Among 12 crystals of space group P-6c2 that contain oxygen, a crystal with a formation energy of −3.139 eV/atom within 0.060 eV/atom is sought. The candidates are calculated one after another with PBE+U in VASP.

Values of the volume per atom are available from earlier calculations for all candidates and are collected in the table below.

| candidate | volume per atom (Å³) |
|---|---|
| BaCrSi3O9 | 13.5 |
| VTlGe3O9 | 15.3 |
| CsFeAs3O9 | 17.1 |
| SrVSi3O9 | 13.1 |
| EuSi4O9 | 12.3 |
| KVSi3O9 | 13.6 |
| KNiAs3O9 | 15.7 |
| RbVSi3O9 | 13.9 |
| RbVGe3O9 | 15.4 |
| CsMnP3O9 | 15.7 |
| CsVSi3O9 | 14.3 |
| RbCoP3O9 | 14.3 |

In earlier results for crystals of space group P-6c2 that contain oxygen, crystals with a larger volume per atom were mostly found to have a higher formation energy, and this was taken into account in choosing the next candidate.

For CsMnP3O9, the first crystal calculated, the formation energy comes out as −2.648 eV/atom. This result is too high, so a crystal with a smaller volume per atom is taken next: CsVSi3O9, with a volume per atom of 14.3 Å³. It gives −2.901 eV/atom. A linear estimate from the two most recent results suggests a volume per atom of roughly 13.0 Å³. The closest candidate left is SrVSi3O9, at 13.1 Å³, which yields −3.143 eV/atom. This crystal meets the target within the tolerance and is thus the one being looked for.